Let's find which biaxial strain in the (010) plane brings the minimum direct gap of HfTiGe2O8 (C2/m) to 3.082 eV, within 0.003 eV. The calculations use HSE06 in VASP 6.6.1. Just so it's clear, the relaxation of the structures was done earlier, with r2SCAN. The set of possible runs is limited to -2, -1, 0, +1 and +2 %.

Starting at 0 %, the result is 3.100 eV. That's too high, but one run doesn't tell us which way to go, so we try +1 % next. It gives 3.082 eV. So the result falls within the tolerance, and the search is finished after two runs.